# TiMo2C3 (P-6m2): volume per atom controlled by biaxial strain in the (0001) plane

We sought the biaxial strain in the (0001) plane at which the volume per atom of TiMo2C3 (P-6m2) reaches 11.309 Å³ within 0.040 Å³, using PBE calculations in GPAW. Calculations are available only at the following settings: 0, +1.5, +3 and +4.5 %.

An initial calculation at +1.5 % yields 10.746 Å³. Because stretching a crystal usually gives it more volume, a value that is too low indicates on which side the target lies. The next run was therefore made at +3 % and yielded 11.010 Å³. The straight line through the last two points meets the target at roughly +4.7 %. We therefore ran +4.5 %, the nearest available setting, and obtained 11.283 Å³. At +4.5 %, the result of 11.283 Å³ lies within the tolerance, and the search ends after three runs.